For Ta3V3B8 (Cm), we search for the biaxial strain in the (001) plane that gives a mean nearest-neighbour distance of 1.9582 Å within 0.0020 Å. The calculations use PBEsol in VASP. The available settings are -3.6, -2.4, -1.2 and 0 %, and no others.

The search begins at 0 %, where the result is 2.0035 Å. The current result is too high. It is known that stretching a crystal usually moves its atoms apart. The search accordingly steps to -2.4 %, where the value becomes 1.9728 Å. The last two runs, joined by a straight line, point to about -3.5 %. At -3.6 %, the nearest available setting, the result is 1.9571 Å. The value falls within the tolerance, and the search concludes here.